The lattice parameter a of Al2CuAuSe4 (I-4) as a function of pressure

Target: a lattice parameter a of 5.795 Å for Al2CuAuSe4 (I-4), within 0.006 Å. Setting: pressure. Method: MACE-MPA-0 in MACE 0.3.16. Calculations are available only at 0, 1, 2 and 4 GPa.

Run one uses 0 GPa and gives 5.808 Å. The value so far is too high. Since pressure usually shortens the lattice parameters, the next run uses 1 GPa. It gives 5.780 Å. No setting meets the tolerance. The target of 5.795 Å lies between the results for 0 GPa and 1 GPa, two neighbouring settings. The closer one is 0 GPa, with 5.808 Å. A straight line between the two results reaches the target near 0.5 GPa.